### Matching a wanted shear modulus within a set of crystals that contain silicon

The target is a shear modulus of 147.6 GPa, within 5.0 GPa. There are 10 crystals that contain silicon to choose from. Each is calculated in turn with rev-vdW-DF2 in CP2K. The formation energy of every candidate is known from earlier calculations. We list them below.

```
candidate	formation energy (eV/atom)
Sc3GaSi (Pm-3m)	-0.17
TiSiC2 (P-6m2)	0.23
Si3Sn4C (Pm)	0.29
SiPbC2 (P-6m2)	1.59
SiC3 (P-4m2)	0.40
PtIrSi2 (Pmn2_1)	-0.64
Si2SnC (Fmm2)	0.44
Si3N4 (I-43d)	-1.13
Si3Ge5Pb2 (I-4m2)	0.20
SiSnC2 (P-6m2)	1.15
```

For crystals that contain silicon, earlier results link the formation energy and the shear modulus. A higher formation energy mostly means a lower shear modulus. The choice of candidates follows this rule. First, Sc3GaSi is calculated. The result is 38.6 GPa. This is under the target. Next is Si3N4, with a lower formation energy of -1.13 eV/atom. The result is 149.4 GPa. This is the crystal we were looking for. No more candidates are needed.